The aim is to find, among 12 crystals that contain magnesium, one with a volume per atom of 10.8 Å³ within 0.7 Å³. Candidates are calculated one by one using PBEsol in VASP 6.6.1. The table below gives the known mean atomic mass of every candidate.

\begin{tabular}{lr}
\hline
candidate & mean atomic mass (u) \\
\hline
MgZn6SnO8 (Cm) & 41.46 \\
MgZn3Cd4O8 (Pm) & 49.88 \\
Mg6BiSb3 (Cm) & 72.01 \\
MgIn4P4O (P-43m) & 62.35 \\
Mg2SiO4 (Pbam) & 20.10 \\
MgHgSi2S6 (R3) & 47.34 \\
Mg2TeS (Cm) & 52.07 \\
MgZn4CdSe6 (C2) & 72.67 \\
MgCdAuSn (F-43m) & 113.10 \\
MgPbO2 (P4/nmm) & 65.88 \\
Mg6BiAs3 (R-3m) & 57.96 \\
Ba2MgInGe2 (Pmm2) & 93.17 \\
\hline
\end{tabular}

Among crystals that contain magnesium, a higher mean atomic mass has mostly gone with a larger volume per atom in earlier results. The search uses this to decide which candidate to try.

The calculation for Mg6BiSb3, the first candidate, yields a volume per atom of 26.2 Å³.

Since the value is too high, Mg2SiO4 is tried next because of its lower mean atomic mass of 20.10 u. Its result is 8.8 Å³.

Since the value is too low, MgHgSi2S6 is tried next because of its higher mean atomic mass of 47.34 u. Its result is 18.5 Å³.

Too high. The next choice is MgZn6SnO8, whose mean atomic mass of 41.46 u is lower, and it yields 12.5 Å³.

The search ends here without a match. On the basis of the results so far and the rule guiding the search, the wanted crystal should have a mean atomic mass between 20.10 u and 41.46 u, but none of the candidates not yet calculated falls in that range. The closest result was that of MgZn6SnO8, at 12.5 Å³.